Among 12 crystals of space group I-42m, we look for one with an effective electron mass of 0.42 mₑ ± 0.01 mₑ. Candidates are calculated one by one with PBEsol in VASP.

Each candidate's band gap is already available from earlier calculations, as shown here.

| candidate | band gap (eV) |
|---|---|
| ZnAl2SiAs4 | 1.196 |
| Ta3NbGa4O16 | 2.092 |
| Li3PO4 | 5.925 |
| Cs6ZnCdCl10 | 3.835 |
| Hf3SnS8 | 0.977 |
| ScHf2AgO6 | 1.881 |
| LiInCd2Se4 | 1.114 |
| Mg2AlCuS4 | 2.072 |
| GaInTl2Se4 | 0.362 |
| Zn2AlCuS4 | 1.710 |
| B4Sb2AsP | 0.622 |
| KHf2BiO6 | 2.349 |

The choice follows a trend from earlier results for crystals of space group I-42m: where the band gap is larger, the effective electron mass is mostly larger as well.

We begin with Cs6ZnCdCl10. Its effective electron mass comes out as 0.53 mₑ. The last result is above the target, so KHf2BiO6 follows, whose band gap of 2.349 eV is smaller. It yields 0.45 mₑ. The last two results, joined by a straight line, point to a band gap of roughly 1.792 eV. Among those left, Zn2AlCuS4 is closest at 1.710 eV, and its result is 0.19 mₑ. By a linear estimate, the target corresponds to a band gap of about 2.275 eV. The next candidate is Ta3NbGa4O16, nearest at 2.092 eV, which gives 0.56 mₑ. A straight line through the last two results puts the target at a band gap of about 1.947 eV. Of the remaining candidates, ScHf2AgO6 comes nearest (1.881 eV) and gives 0.42 mₑ. This crystal is the one that was looked for, so the search ends after five runs.